Using r2SCAN in the unnamed plane-wave code, runs at several settings of the strain along [111] under uniaxial stress are made until the birefringence of AlP (zinc blende) lies within 0.0030 of 0.0317. Calculations are available only at 0, +1.2, +2.4 and +3.6 %.

The search begins at +1.2 %, with a result of 0.0157.

The result is too low. With only one point the direction is unknown, so the next run is at +3.6 %, giving 0.0517.

From a linear estimate through the last two points, the target lies at about +2.3 %. The run at the nearest available setting, +2.4 %, gives 0.0328.

At +2.4 % the value is 0.0328, which meets the target of 0.0317. The search took three runs.